Finding a crystal with a target formation energy among crystals of space group Pm that contain nitrogen

The task is to pick out, from 14 crystals of space group Pm that contain nitrogen, one that has a formation energy of 0.2063 eV/atom within 0.0500 eV/atom. We calculate the formation energy for a single candidate at a time with PBEsol, run in the unnamed plane-wave code. The volume per atom of each candidate is already known from earlier calculations, and the table below lists it.

```
candidate,volume per atom (Å³)
Ta2WCN2,11.1
Sc4AlInN6,10.9
ZrSi2Ge3N8,12.4
HfSi4GeN8,11.7
ZrSn2N4,16.3
YAl4Ga4InN10,9.7
Cu2SeC2SN2,17.8
Zr2Si3GeN8,12.7
TiSi4GeN8,11.3
YAl2GaN4,12.4
Hf2GeN4,14.7
SiSn5N8,15.2
Si4GePbN8,11.8
GaIn3Sb2N2,22.2
```

A helpful pattern comes from earlier results for crystals of space group Pm that contain nitrogen: when the volume per atom is larger, the formation energy is mostly higher too. We use this to decide where to look.

The first candidate is SiSn5N8, and the calculation gives a formation energy of 0.0504 eV/atom. That falls short of the target, so we move to a larger volume per atom and calculate Cu2SeC2SN2 (17.8 Å³). The result is 0.2334 eV/atom. So this is the crystal we were looking for, with a result close enough to 0.2063 eV/atom. The search took two runs.